### Finding the biaxial strain in the (001) plane that gives CdFe2O4 (I4_1/amd) a target volume per atom

I want the biaxial strain in the (001) plane at which the volume per atom of CdFe2O4 (I4_1/amd) reaches 11.71 Å³, within 0.01 Å³. I calculate it with PBEsol in VASP. The available settings are -2, -1, 0, +1 and +2 %, and nothing in between.

I start at 0 %. It gives 11.58 Å³.

The value so far is too low. Since stretching a crystal usually gives it more volume, I moved to +1 %, which gave 11.65 Å³.

The last two points, joined by a straight line, put the target near +1.9 %. Closest available: +2 %. It gives 11.71 Å³.

That is within the tolerance, so I stop here.

The runs described above, in the order they were made:

| strain (%) | volume per atom (Å³) |
|---|---|
| 0 | 11.58 |
| 1 | 11.65 |
| 2 | 11.71 |